Matching a required Debye temperature within a set of crystals of two elements

This entry documents a search among 10 crystals of two elements for a Debye temperature of 280 K (tolerance 10 K), evaluating candidates individually with PET-OMat-S in UPET.

Listed below is the mean atomic mass of each candidate, which is known beforehand.

| candidate | structure | mean atomic mass (u) |
|---|---|---|
| LaSn3 | Cu3Au type | 123.76 |
| Al7Pt | R-3m | 47.99 |
| Co3Pd2 | P-3m1 | 77.93 |
| InP | zinc blende | 72.90 |
| Nb3Si | Pm-3n | 76.70 |
| V3S2 | R32 | 43.39 |
| Mn3Ga | Pm-3n | 58.63 |
| YHg | R-3m | 144.75 |
| MnCo2 | Fmmm | 57.60 |
| LaCu2 | P6/mmm | 88.67 |

Among crystals of two elements, a higher mean atomic mass has mostly gone with a lower Debye temperature in earlier results, and the search uses this as a guide.

The search starts with Mn3Ga, which gives 514 K. The value is above the target. Next comes a crystal with a higher mean atomic mass: LaSn3, at 123.76 u. Its result is 222 K. Since the result is below target, LaCu2 is chosen for its lower mean atomic mass of 88.67 u. It gives 176 K. Against the guiding tendency, the value for LaCu2 is further from the target. The search continues, taking this into account, since the mean atomic mass is not decisive on its own. Since the result is below target, InP is chosen for its lower mean atomic mass of 72.90 u. It gives 288 K. The search therefore ends with this crystal, having required four runs in total.